### Finding the strain along [110] under uniaxial stress at which Na4H3F (Pm-3m) reaches a target uniaxial stress

The question addressed here is the strain along [110] under uniaxial stress needed for the uniaxial stress of Na4H3F (Pm-3m) to reach −0.24 GPa within 0.06 GPa. It is answered by rev-vdW-DF2 calculations run in CP2K. Calculations are available only at -1, -0.5, +0.5 and +1 %.

The search starts at +0.5 %, where the result is 0.27 GPa.

It is known that more stretching needs more tensile stress. Given a result that is too high, the search continued with −0.5 %, which gave −0.28 GPa.

The value falls within the tolerance, which ends the search after two runs.